One candidate at a time, the Debye temperature of 13 crystals of space group P-6m2 is calculated with PET-OMat-S in UPET until one comes to 368.26 K within 20.00 K.

Known values of mean atomic mass for all candidates are as follows.

```
candidate  mean atomic mass (u)
CrMoCN                    43.49
Cr4GaSiC2                 41.23
CuAuSn2                  124.48
SrAlSn                    77.77
Ni2AsI                    79.80
Ta2NbCN2                  82.47
Co6NiPt                   75.92
Ti2NbSiC2                 40.12
MgNi4Ge                   55.28
Ag4Pt3Ir                 151.12
ScV2BrN2                  42.46
Sr7Mg                     79.71
LaAlGa                    78.54
```

Earlier results suggest that, within crystals of space group P-6m2, the Debye temperature is mostly lower where the mean atomic mass is higher. This informs the next choice. First comes Ni2AsI. Its Debye temperature is 195.97 K. That is too low. The next candidate has a lower mean atomic mass: MgNi4Ge (55.28 u), which gives 329.74 K. A straight line through the last two results puts the target at a mean atomic mass of about 48.22 u. Of those left, CrMoCN comes nearest (43.49 u) and gives 821.49 K. Search closed without a match. On the results so far and the rule guiding the search, the wanted crystal should have a mean atomic mass between 43.49 u and 55.28 u, but none of the untried candidates falls within that range. The nearest result was that of MgNi4Ge, at 329.74 K.